One candidate at a time, calculations with PW91 in VASP 6.6.1 determine the mean nearest-neighbour distance until one of 13 crystals that contain nickel gives 1.95 Å within 0.01 Å. The following table lists the mean atomic mass of each candidate, which is already known.

| candidate | structure | mean atomic mass (u) |
|---|---|---|
| BeNiCu2 | P4/mmm | 49 |
| GaNi | CsCl type | 64 |
| ZrNi3 | P6_3/mmc | 67 |
| NiPd | R-3m | 83 |
| Ni2As | P-62m | 64 |
| CoNiPtSi6 | Imm2 | 53 |
| NiSi | Pnma | 43 |
| Co3NiSi8 | R-3m | 38 |
| NiGe | Pnma | 66 |
| NiB | Cmcm | 35 |
| CoNi2Ge6 | I4/mmm | 68 |
| TiNiSn | half-Heusler | 75 |
| ZnNiCu2 | P4/mmm | 63 |

Among crystals that contain nickel, a higher mean atomic mass mostly goes with a larger mean nearest-neighbour distance, according to earlier results. The search uses this to choose candidates.

1. The first candidate is NiSi. Its mean nearest-neighbour distance is 2.29 Å.
2. The value is too high, so NiB, with a lower mean atomic mass of 35 u, comes next and gives 1.95 Å.

This matches the target of 1.95 Å, and the search ends after two runs.